**Setting the density of Zr2TeS3 (Pmn2_1) through the biaxial strain in the (010) plane**

Calculations with rev-vdW-DF2 in VASP are used to find at which biaxial strain in the (010) plane the density of Zr2TeS3 (Pmn2_1) comes to 4.77 g/cm³, within 0.01 g/cm³. The available settings are -3, -2, -1 and 0 %. No other settings can be run.

First run: −1 %, giving 4.64 g/cm³. The current result is too low. It is known that stretching a crystal usually lowers its density. This points to −2 %, which gives 4.70 g/cm³. Drawing a straight line through the last two results gives about −3.2 %. At −3 %, the nearest setting, the result is 4.77 g/cm³. This lies within the tolerance. The search stops here, after three runs.